Calculations with PBEsol, run in VASP, are used here to find the pressure that brings the mean nearest-neighbour distance of CuWO4 (P-1) to 1.857 Å within 0.001 Å. Here the choice is restricted: a run can be set up at 0, 1.5, 3 and 6 GPa, but nowhere else.

The first run, at 0 GPa, gives 1.854 Å. A shortfall at the very edge of the range tells us where not to look. The search therefore continues on the one remaining side with 1.5 GPa, which returns 1.855 Å. The last step went the right way but not far enough, so the next run goes further, to 3 GPa. It gives 1.857 Å. That is within the tolerance, so the search ends after three runs.